## Searching crystals that contain strontium for a target minimum direct gap

The aim was to find, among 10 crystals that contain strontium, a crystal whose minimum direct gap equals 3.223 eV to within 0.100 eV. Each candidate was calculated in turn using HSE06@PBE in GPAW. The crystal structures used in these calculations had previously been relaxed with PBEsol. The mean atomic mass, which is already known for every candidate, is listed below.

\begin{tabular}{lrr}
\hline
candidate & structure & mean atomic mass (u) \\
\hline
Sr3GeSe & P3m1 & 82.9 \\
Sr3GaN3 & P6\_3/m & 53.5 \\
Sr2LaNbO6 & Pmm2 & 50.3 \\
NaSr2ClO6 & Fm-3m & 33.0 \\
Sr6GaN5 & P6\_3/mcm & 55.5 \\
Sr3HfSn2O9 & P4/mmm & 54.9 \\
NaSrP & P-62m & 47.2 \\
RbSr2AsI2 & P-6m2 & 98.2 \\
SrZr2PbS6 & Pmm2 & 67.0 \\
SrZn2As2 & P-3m1 & 73.6 \\
\hline
\end{tabular}

In previous work on crystals that contain strontium, crystals with a higher mean atomic mass were found for the most part to have a smaller minimum direct gap. This observation informed the order in which candidates were examined. The search started with Sr3GaN3, yielding 1.631 eV. To raise the value, a candidate with a lower mean atomic mass was selected. NaSr2ClO6, with 33.0 u, gave 3.174 eV. This crystal thus satisfies the target of 3.223 eV and concludes the search.